We are looking for a Debye temperature of 1275.38 K, within 20.00 K, among 10 crystals that contain magnesium. The Debye temperature is calculated for one crystal at a time, with LDA in Quantum ESPRESSO 7.5. Earlier calculations give the mean nearest-neighbour distance for each candidate, as listed here.

```json
[
  {"candidate": "MgBe2N2", "structure": "P-3m1", "mean nearest-neighbour distance (Å)": 1.8317},
  {"candidate": "MgSe", "structure": "zinc blende", "mean nearest-neighbour distance (Å)": 2.5426},
  {"candidate": "MgBe2P2", "structure": "P-3m1", "mean nearest-neighbour distance (Å)": 2.2677},
  {"candidate": "Mg2TiSiO6", "structure": "R3", "mean nearest-neighbour distance (Å)": 1.8410},
  {"candidate": "MgAu", "structure": "CsCl type", "mean nearest-neighbour distance (Å)": 2.7856},
  {"candidate": "MgH2", "structure": "rutile", "mean nearest-neighbour distance (Å)": 1.9049},
  {"candidate": "Mg2AgSb", "structure": "Heusler", "mean nearest-neighbour distance (Å)": 2.9660},
  {"candidate": "Mg2Ge", "structure": "antifluorite", "mean nearest-neighbour distance (Å)": 2.7216},
  {"candidate": "MgPb2S3", "structure": "P-3m1", "mean nearest-neighbour distance (Å)": 2.7671},
  {"candidate": "MgHgS2", "structure": "R3m", "mean nearest-neighbour distance (Å)": 2.4484}
]
```

This trend holds for crystals that contain magnesium in earlier results: a larger mean nearest-neighbour distance mostly comes with a lower Debye temperature. It helps us decide which candidate to try. First up is MgHgS2, with a result of 211.31 K. Since the result is too low, Mg2TiSiO6 comes next. Its mean nearest-neighbour distance of 1.8410 Å is smaller. The calculation gives 822.90 K. This is too low, so a crystal with a smaller mean nearest-neighbour distance is chosen next: MgBe2N2, with a mean nearest-neighbour distance of 1.8317 Å. It gives 1283.45 K. This crystal fits the target, and the search is done.